The bulk modulus of 12 crystals of space group P3m1 is calculated one candidate after another with PET-OMAD-S in UPET, until one is within 9.0 GPa of 252.6 GPa.

Earlier calculations provide the formation energy for all candidates, as listed below.

```
candidate	formation energy (eV/atom)
GeSnPb4	0.2569
HfTi2CN2	-1.6309
Ga3InB2Sb6	0.2195
CaMg2BiP	-0.7151
YNbBe2SiGe	-0.5754
Al3PN2	-0.8962
Ti3Al2W3C4	-0.5514
Hg6Te3Se2S	-0.1415
CsAu3IN	0.0977
ZnHgS2	-0.4736
InBPN	-0.1954
TaWMoN3	-0.7337
```

For crystals of space group P3m1, earlier results indicate that the bulk modulus is mostly lower when the formation energy is higher. This rule guided the next choice.

InBPN is calculated first. Its bulk modulus is 131.4 GPa. Because the result is too low, Al3PN2 is calculated next, as its formation energy of -0.8962 eV/atom is lower. It gives 135.4 GPa. Too low a value calls for a lower formation energy. The next candidate, HfTi2CN2 with -1.6309 eV/atom, gives 249.5 GPa. The search ends here, as this crystal fits the target. In total, three runs were made.